Finding the share of Te replaced by Se that gives Bi2Sb4Te9 (single layer) a wanted lattice parameter b

For Bi2Sb4Te9 (single layer), the lattice parameter b is to be brought to 22.121 Å, within 0.070 Å, by choosing the share of Te replaced by Se. Calculations with r2SCAN in the unnamed plane-wave code at different settings settle the question. Calculations are available only at 0, 33.3, 44.4, 88.9 and 100 %, so the answer has to be chosen from among these settings.

The first run, at 88.9 %, gives 21.347 Å.

Since the result is too low and a single point gives no direction, a second run at 44.4 % is needed. It yields 21.959 Å.

A straight line through the last two runs reaches the target at about 33 %. The nearest available setting is 33.3 %, which gives 22.128 Å.

That is close enough to the target, and the search is complete after three runs.